The aim is the share of Ge replaced by Si at which Pt2Ge (P-62m) has a formation energy of −0.661 eV/atom, within 0.010 eV/atom. Runs with PBEsol in VASP are used to find it. The available settings are limited to 0, 33.3, 66.7 and 100 %.

The first run, at 0 %, gives −0.372 eV/atom.

With the extreme setting, the first result was too high. The search therefore continued on the one remaining side with 66.7 %, which gave −0.578 eV/atom.

A straight line through the last two runs reaches the target at about 94 %. The nearest available setting, 100 %, gives −0.668 eV/atom.

At 100 %, the value −0.668 eV/atom lies within the tolerance, and the search ends after three runs.